Out of 10 crystals of four elements, one with a maximum zone-centre phonon frequency without LO shift of 424.4 cm⁻¹ is wanted, within 20.0 cm⁻¹. The maximum zone-centre phonon frequency without LO shift of each candidate is calculated separately, with r2SCAN in VASP 6.6.1.

From earlier calculations, the mean nearest-neighbour distance is already known for each candidate. The values are as follows.

<table>
<tr><th>candidate</th><th>mean nearest-neighbour distance (Å)</th></tr>
<tr><td>Ba2MnWO6 (Fm-3m)</td><td>2.15</td></tr>
<tr><td>Ca3Ag3SbP2 (P-6)</td><td>2.81</td></tr>
<tr><td>Ba2TiNbO6 (P4/mmm)</td><td>2.19</td></tr>
<tr><td>Cd3HgSe2S2 (P3m1)</td><td>2.59</td></tr>
<tr><td>Mg2HgSeS2 (P3m1)</td><td>2.50</td></tr>
<tr><td>Cs2RbBiF6 (Fm-3m)</td><td>2.54</td></tr>
<tr><td>AlGa2As2P (P3m1)</td><td>2.41</td></tr>
<tr><td>MgSn2Se2S (P-3m1)</td><td>2.84</td></tr>
<tr><td>MgHgTeSe (P3m1)</td><td>2.66</td></tr>
<tr><td>SrHfSb2Te2 (P4mm)</td><td>3.07</td></tr>
</table>

The selection is guided by a trend seen in earlier results for crystals of four elements: a larger mean nearest-neighbour distance mostly comes with a lower maximum zone-centre phonon frequency without LO shift. We start with MgHgTeSe, which gives 284.9 cm⁻¹. This is too low, so the next candidate has a smaller mean nearest-neighbour distance: Mg2HgSeS2, whose mean nearest-neighbour distance is 2.50 Å. It gives 341.9 cm⁻¹. A linear estimate from the last two results places the target near a mean nearest-neighbour distance of 2.27 Å. The closest remaining candidate is Ba2TiNbO6 (2.19 Å), which gives 651.6 cm⁻¹. A linear estimate puts the target at a mean nearest-neighbour distance of about 2.42 Å. Of the remaining crystals, AlGa2As2P comes closest with 2.41 Å, and its calculation gives 415.9 cm⁻¹. That value is close enough to 424.4 cm⁻¹, so this crystal is the one sought, found after four runs.